Using GPAW with r2SCAN, I went through 9 crystals of space group Amm2 one at a time to find one with a band gap of 1.14 eV, within 0.08 eV. We already have the formation energy for all candidates from earlier calculations:

| candidate | formation energy (eV/atom) |
|---|---|
| V2Mo2Si5Ge3 | -0.278 |
| W3MoO12 | -2.247 |
| KScNb2O6 | -2.793 |
| TiAl4Mo | -0.338 |
| Zn3Ag5 | -0.013 |
| Be3CdSeS3 | -0.914 |
| CsNbO3 | -2.649 |
| AlGaIn2Sb4 | -0.237 |
| Ti3Cu5IrW | -0.086 |

Guide for the choice: in earlier results for crystals of space group Amm2, those with a higher formation energy mostly have a smaller band gap.

I started with Ti3Cu5IrW, which gives a band gap of 0.00 eV.

That's too low, so next is a crystal with a lower formation energy: Be3CdSeS3, at -0.914 eV/atom. It gives 2.04 eV.

The last two results, joined by a straight line, point to a formation energy of about -0.549 eV/atom. Among the candidates left, TiAl4Mo is nearest, with -0.338 eV/atom, and gives 0.00 eV.

Nothing found after three runs. The goal was 1.14 eV, and the results point to a formation energy somewhere between -0.914 eV/atom and -0.338 eV/atom. No candidate left to try sits in that range. The nearest value came from Be3CdSeS3, with 2.04 eV.